This section describes a search for the biaxial strain in its plane that brings the minimum direct gap of WMoTe4 (single layer) to 1.056 eV, within a tolerance of 0.020 eV. All runs used PBEsol in VASP 6.6.1. Only the settings 0, +0.5, +1 and +2 % are accessible in these calculations.

The first run, at 0 %, gives 1.177 eV. Because the first run was made at an extreme setting and its value came out too high, the search can move in one direction only. With +1 %, the result is 1.096 eV.

The last step went in the right direction but not far enough, so the next run goes further, to +2 %. It gives 1.011 eV. No available setting meets the tolerance. The results for +1 % and +2 %, which are neighbours, bracket the target of 1.056 eV, and of the two, +1 % comes closest with 1.096 eV. Linear interpolation puts the target at about +1.47 %.